The question is which of 9 crystals of three elements has an effective electron mass of 0.18 mₑ, within 0.03 mₑ. I calculate the effective electron mass for one candidate at a time with PBE in VASP.

The table below lists the band gap of each candidate, taken from earlier calculations.

| candidate | structure | band gap (eV) |
|---|---|---|
| Ti3N2O3 | Cm | 1.6 |
| ZnIn2S4 | spinel | 1.1 |
| ZrSiO4 | P2_12_12 | 3.1 |
| YCuO2 | P6_3/mmc | 2.6 |
| AlGa3P4 | Cm | 1.4 |
| Cu3I2Br | Cm | 0.8 |
| Zn2In2O5 | P6_3/mmc | 0.7 |
| GaBiO4 | P3_121 | 1.0 |
| Rb4SeS | P4/mmm | 1.8 |

Earlier results for crystals of three elements show that those with a larger band gap mostly have a larger effective electron mass. I use this to guide the choice of the next candidate.

My first calculation is for ZnIn2S4. It gives 0.11 mₑ. With the result below the target, I go to a larger band gap and calculate AlGa3P4 (1.4 eV). It gives 0.19 mₑ. This crystal is the one I was looking for, so the search ends here.